At what pressure does the lattice parameter a of TiC (rock salt) reach 4.2915 Å, to within 0.0020 Å? Calculations with r2SCAN in GPAW answer the question. Only certain settings are open to the calculations here, namely 0, 2, 4 and 8 GPa.

At 0 GPa, the starting point, the result is 4.3324 Å. At this point the value is too high. It is well established that pressure usually shortens the lattice parameters, so 2 GPa is the sensible next step. It gives 4.3217 Å. The linear estimate from the two latest runs is about 7.6 GPa. Running at 8 GPa, the nearest possible setting, gives 4.2914 Å. This falls within the tolerance of the target, and the search ends after three runs.